The aim is to find, among 14 crystals that contain tantalum, a crystal whose density is 7.4 g/cm³, to within 0.3 g/cm³. Candidates are calculated one after the other using PBEsol in VASP. The mean atomic mass of each candidate is already known and listed below.

<table>
<tr><th>candidate</th><th>mean atomic mass (u)</th></tr>
<tr><td>TaSi3C4 (P3m1)</td><td>39</td></tr>
<tr><td>TaW2B6 (P6/mmm)</td><td>68</td></tr>
<tr><td>TaVSi2Ge2 (Cm)</td><td>72</td></tr>
<tr><td>ZrTa2NbSi2 (Fmm2)</td><td>100</td></tr>
<tr><td>CaTa2O6 (P4_2/mnm)</td><td>55</td></tr>
<tr><td>MgTaO3 (cubic perovskite)</td><td>51</td></tr>
<tr><td>TaNb3CN3 (Pmm2)</td><td>64</td></tr>
<tr><td>TaCo2Cu (P4/mmm)</td><td>91</td></tr>
<tr><td>TiTa2W2C5 (I4/mmm)</td><td>84</td></tr>
<tr><td>Ta3Nb3P4N2 (P1)</td><td>81</td></tr>
<tr><td>TaNbW2S8 (Pm)</td><td>75</td></tr>
<tr><td>TaNbMoSi6 (P2)</td><td>60</td></tr>
<tr><td>TaWO4 (I4_1md)</td><td>71</td></tr>
<tr><td>TaNb2VO10 (Amm2)</td><td>41</td></tr>
</table>

Among crystals that contain tantalum, a higher mean atomic mass has mostly gone with a higher density in earlier results. That is a useful guide for picking the next candidate. The first candidate is ZrTa2NbSi2, and its density comes out as 10.1 g/cm³. That is too high, so the next candidate has a lower mean atomic mass: TiTa2W2C5, with 84 u. It gives 13.3 g/cm³. Against the rule of thumb, TiTa2W2C5 ends up further from the target. Clearly the mean atomic mass is not the only thing that matters here, so the search continues. Since the result is above the target, a crystal with a lower mean atomic mass comes next. TaNb2VO10, at 41 u, gives 4.2 g/cm³. The last two results, joined by a straight line, suggest a mean atomic mass of about 56 u. Next is therefore CaTa2O6, at 55 u, the nearest remaining candidate, giving 7.3 g/cm³. So this is the crystal in question, and the search stops after four runs.